The task is to find, among 9 crystals that contain fluorine, one with a transverse speed of sound within 0.1 km/s of 2.4 km/s. Each candidate requires a separate PET-OMAD-S calculation in UPET 0.3.1.

For each candidate, the volume per atom is available from earlier calculations. The values are these:

\begin{tabular}{lr}
\hline
candidate & volume per atom (Å³) \\
\hline
RbK3F4 (Pm-3m) & 19.7 \\
BeF2 (P3\_121) & 11.4 \\
BaAgSF (P4/nmm) & 20.3 \\
K2HF (P4/mmm) & 19.9 \\
CsLi3F4 (Pm-3m) & 16.3 \\
MgPdF6 (R-3) & 12.3 \\
K4HF3 (Pm-3m) & 19.2 \\
YOF (R-3m) & 12.9 \\
BaTiF6 (R-3m) & 14.2 \\
\hline
\end{tabular}

Among crystals that contain fluorine, a larger volume per atom has in earlier results mostly gone with a lower transverse speed of sound. The choice of candidates follows this rule. Calculation begins with BeF2, which gives 3.1 km/s. The value is above the target, which calls for a larger volume per atom. K4HF3, at 19.2 Å³, gives 2.6 km/s. The result exceeds the target. The next candidate has a larger volume per atom: BaAgSF (20.3 Å³), giving 2.1 km/s. A straight line through the last two results puts the target at a volume per atom of about 19.6 Å³. Of the crystals left, RbK3F4 comes nearest, with 19.7 Å³, and gives 2.4 km/s. This is the crystal sought. The search is complete after four runs.